# Finding the pressure that gives Si4SnC5 (R3m) a target density

I searched for the pressure at which the density of Si4SnC5 (R3m) comes to 4.411 g/cm³, with a tolerance of 0.010 g/cm³, running PBE in the unnamed code. My runs are limited to 0, 3, 6, 9 and 12 GPa, with nothing in between.

First I tried 0 GPa. That gives 4.164 g/cm³.
The result so far is too low, and pressure raises the density. That points to 3 GPa, and the run there gave 4.229 g/cm³.
The straight line through the last two results hits the target around 11.4 GPa. The closest setting is 12 GPa, and that gives 4.408 g/cm³.
That meets the target within the tolerance, after three runs.